Among 12 crystals of two elements, you look for a volume per atom of 27.8 Å³, with a tolerance of 0.7 Å³. The calculations run one by one in VASP with SVWN5. You start from the known mean atomic masses of the candidates, listed below.

```
candidate,mean atomic mass (u)
PbS (rock salt),119.63
CdS (zinc blende),72.23
HfO2 (Pca2_1),70.16
SnTe (rock salt),123.16
BP (zinc blende),20.89
PtSe2 (CdI2 type),117.67
SrO (rock salt),51.81
ZnS (P6_3mc),48.72
GaN (wurtzite),41.87
KF (rock salt),29.05
SnO2 (rutile),50.24
FeO (rock salt),35.92
```

Past results for crystals of two elements guide the search. In these crystals a higher mean atomic mass mostly means a larger volume per atom.

First you compute HfO2 and get 10.6 Å³.

Too low, so you choose SnTe, whose mean atomic mass is higher at 123.16 u. The calculation gives 30.3 Å³.

From a linear estimate, the target sits at a mean atomic mass of about 116.43 u. PtSe2, with 117.67 u, is the nearest candidate left and gives 19.2 Å³.

That is too low, so the next candidate has a higher mean atomic mass: PbS, with 119.63 u. It gives 25.0 Å³.

After four runs, the search stops. The results and the search rule put the mean atomic mass of the wanted crystal between 119.63 u and 123.16 u. No untried candidate falls in this window, so the search returns no crystal. Of all results, SnTe comes closest, with 30.3 Å³.